The runs below search 16 films with (11-20) faces for one whose surface energy is 1.089 J/m², allowing 0.030 J/m² either way. Each run covers one candidate and uses HSE06 in the unnamed code. For each candidate, the mean nearest-neighbour distance is already known from previous calculations. These values are listed below.

| candidate | crystal structure | film | mean nearest-neighbour distance (Å) |
|---|---|---|---|
| ScInS2(11-20) | P6_3/mmc | 3.7 Å | 2.572 |
| Sr2ScBiO6(11-20) | R-3 | 5.8 Å | 2.078 |
| ZnInAsTe(11-20) | R3m | 6.4 Å | 2.536 |
| Zn4CdTeSe4(11-20) | R3m | 8.2 Å | 2.464 |
| BaAgP(11-20) | P6_3/mmc | 4.4 Å | 2.710 |
| ZnAl4As4Se(11-20) | R3m | 4.0 Å | 2.378 |
| Mg2CdHgTe4(11-20) | P3m1 | 6.9 Å | 2.757 |
| BaMg2As2(11-20) | P-3m1 | 13.4 Å | 2.777 |
| CaSnO3(11-20) | R-3 | 8.3 Å | 2.067 |
| SrMg2As2(11-20) | P-3m1 | 13.2 Å | 2.738 |
| SnPb3O6(11-20) | R-3 | 11.9 Å | 2.093 |
| GaBiTeO6(11-20) | P312 | 7.8 Å | 1.914 |
| CuScO2(11-20) | R-3m | 9.6 Å | 1.879 |
| SrTa2O6(11-20) | P-31m | 10.6 Å | 1.971 |
| CsIBr2(11-20) | R-3m | 6.4 Å | 2.955 |
| MgCN2(11-20) | P6_3/mmc | 4.9 Å | 1.428 |

Among films with (11-20) faces, earlier results suggest that the surface energy mostly falls as the mean nearest-neighbour distance rises. The search uses this to choose the next candidate.

For the first candidate, BaMg2As2(11-20), the calculation gives 0.709 J/m². That is below the target. The next candidate therefore has a smaller mean nearest-neighbour distance: ZnAl4As4Se(11-20), at 2.378 Å, which gives 0.578 J/m². ZnAl4As4Se(11-20) did not follow the rule of thumb: its result lies further from the target. The mean nearest-neighbour distance is therefore not all that matters. The search goes on. To bring the result up, the search picks a crystal with a smaller mean nearest-neighbour distance: CuScO2(11-20) (1.879 Å). It gives 1.084 J/m². This crystal meets the target of 1.089 J/m², which ends the search.